The minimum direct gap of SiGe3Sn2N8 (Pm) should come to 1.239 eV, within 0.008 eV. The question is which biaxial strain in the (001) plane achieves this, and PBE calculations in VASP settle it. Runs were possible at a fixed set of values, namely -1, 0, +1 and +2 %.

The first run, at 0 %, gives 1.197 eV.

That is too low. A single run does not show which way to go, so a second run follows at -1 %. It gives 1.234 eV.

That counts as a match for 1.239 eV. The search stops after two runs.